Finding a crystal with a chosen density of states near the Fermi level among crystals of space group P4/mmm

This entry searches 8 crystals of space group P4/mmm for a density of states near the Fermi level of 1.186 states/eV per atom. A deviation of 0.040 states/eV per atom is accepted. Each candidate is calculated in turn with vdW-DF-cx in VASP. The crystal structures had been relaxed beforehand with PBE.

For each candidate, the mean atomic mass is known in advance:

| candidate | mean atomic mass (u) |
|---|---|
| Sr2ZrNbO6 | 46 |
| Al2CoCu | 44 |
| Sr2TiNbO6 | 41 |
| Fe5Co2Ni2Pd | 62 |
| Fe7NiN2 | 48 |
| Sr2NbSnO6 | 48 |
| La2AlFeO6 | 46 |
| MnFe7N2 | 47 |

Among crystals of space group P4/mmm, a higher mean atomic mass mostly goes with a higher density of states near the Fermi level. This rule comes from earlier results. It is used to pick the next candidate. Candidate one is La2AlFeO6. The calculated value is 0.279 states/eV per atom. The target is higher. Hence Fe5Co2Ni2Pd is tried, whose mean atomic mass is higher at 62 u. Its value is 1.182 states/eV per atom. This result meets the target of 1.186 states/eV per atom. The search ends with this crystal.